Here the aim is to find, among 12 films that contain selenium, one with an electron affinity of 4.130 eV, within 0.060 eV. The calculations use PBEsol in GPAW and cover one candidate at a time. The crystal structures had been relaxed with r2SCAN before these calculations. The following table collects known values. It lists the band gap of each candidate, as found in earlier calculations.

| candidate | crystal structure | film | band gap (eV) |
|---|---|---|---|
| NaLuSeS(110) | I4_1md | 11.9 Å | 2.1 |
| Sn3TeSe2(100) | Immm | 4.4 Å | 0.8 |
| Pb3Se2S(010) | Immm | 9.1 Å | 0.8 |
| Cd3TeSeS(100) | Imm2 | 6.5 Å | 1.3 |
| Mg2TeSe(11-20) | – | 8 Å, Te at the surface | 2.7 |
| ZnIn2Se4(101) | I-42m | 15.3 Å | 0.9 |
| NaInSe2(11-20) | R-3m | 4.0 Å | 2.2 |
| Cd3SeS2(100) | Imm2 | 6.3 Å | 1.7 |
| Pb2SeS(110) | P4/mmm | 6.0 Å | 1.5 |
| SrMgSe2(110) | P4/mmm | 5.9 Å | 1.4 |
| GeSnSeS(11-20) | R3m | 6.0 Å | 0.9 |
| ZnHgTeSe(11-20) | P3m1 | 10.8 Å | 0.8 |

Earlier work on films that contain selenium gives a rule. A larger band gap mostly means a smaller electron affinity. The search follows this rule. The search begins with ZnHgTeSe(11-20), which gives 4.477 eV. This is too high. So the next candidate should have a larger band gap. It is Cd3TeSeS(100), with a band gap of 1.3 eV. It gives 4.135 eV. The value is close enough to 4.130 eV. This crystal is therefore the answer.